Screening of point defects in crystals that contain mercury for a target change in volume per atom

We sought, among 12 point defects in crystals that contain mercury, a crystal with a change in volume per atom of -3.22 %, within 0.20 %. The change in volume per atom was calculated for one candidate at a time with PBEsol in VASP. The table below gives the distance to the site's neighbours of each candidate, taken from earlier calculations.

| candidate | crystal structure | defect | mean distance to neighbours (Å) |
|---|---|---|---|
| HgTe | zinc blende | Cu-doped, cell of 32 atoms | 2.552 |
| Hg2TeSe | R3m | Cu-doped, cell of 28 atoms | 2.456 |
| ZnHgTeS | Pmm2 | As-doped, cell of 32 atoms | 2.478 |
| Na6HgSb | P-6m2 | Sn-doped, cell of 48 atoms | 3.370 |
| HgCdSe2 | Pmn2_1 | 12.5% Bi | 2.812 |
| Li4NiHg2Sn | R3m | Cu-doped, cell of 32 atoms | 2.699 |
| InHgPt | P4_2/mmc | 25% Au | 2.828 |
| MgCdHgTe3 | P3m1 | 16.7% Cu | 2.565 |
| MgHg4Te5 | I-4m2 | 20% Sb | 2.773 |
| CdHg5SeS5 | P3m1 | 6.67% Bi | 2.816 |
| Al2Hg3S6 | R3 | Mg-doped, cell of 33 atoms | 2.474 |
| Zn3Hg2Se3S2 | R3m | Ga-doped, cell of 30 atoms | 2.349 |

For point defects in crystals that contain mercury, earlier calculations indicate that the change in volume per atom is mostly larger where the distance to the site's neighbours is larger. This relation informed the order in which candidates were examined.

The first candidate is InHgPt with 25% Au, for which the change in volume per atom comes out at 1.55 %.

Being above the target, this result points to a smaller distance to the site's neighbours. Cu-doped Hg2TeSe, with 2.456 Å, was therefore calculated next and gives -3.13 %.

The calculation for Cu-doped Hg2TeSe yields -3.13 %, satisfying the target. This concluded the search after two runs.